# Crystals of space group P-4m2 screened for density

I used SevenNet-l3i5 in SevenNet to find which of 13 crystals of space group P-4m2 reaches a density of 5.18 g/cm³. The tolerance was 0.30 g/cm³, and each run covered one candidate. The mean atomic mass is already known for each candidate. Here it is:

| candidate | mean atomic mass (u) |
|---|---|
| AlGaIn2N4 | 47.80 |
| In2AsN | 79.64 |
| ZnSnAs2 | 83.48 |
| ScTaO4 | 48.32 |
| Si3Sn | 50.74 |
| Ga4BiAs3 | 89.08 |
| Sc3AgAs2Se2 | 68.82 |
| Mg3Au8Pd | 146.26 |
| FeCo3Pt4 | 126.62 |
| InAlN2 | 42.45 |
| Nb6InSn | 98.87 |
| La2MnFeSi2 | 74.13 |
| SiGe2Pb | 95.14 |

Earlier results for crystals of space group P-4m2 show that those with a higher mean atomic mass mostly have a higher density. I used that to choose among the candidates.

I started with SiGe2Pb, which gives 5.84 g/cm³. Too high, so I picked ZnSnAs2, whose mean atomic mass is lower at 83.48 u. Its result is 5.24 g/cm³. That settles it, after two runs in total.